This study searches for the biaxial strain in the (0001) plane that brings the band gap of HfSe2 (CdI2 type) to 0.82 eV, to within 0.01 eV, using G0W0@PBE calculations in VASP. The crystal structures used here had been relaxed beforehand with PBE+D3(BJ). Only the settings -0.5, 0, +0.5 and +1 % were available for the runs.

The search begins at +0.5 %, with a result of 0.89 eV. The first value lies above the target, but with only one point the direction is unclear. A second run at +1 % gives 0.92 eV. A straight line through the last two runs reaches the target at about −0.67 %. The nearest available setting is −0.5 %, which gives 0.82 eV. The value is close enough to the target, and the search ends after three runs.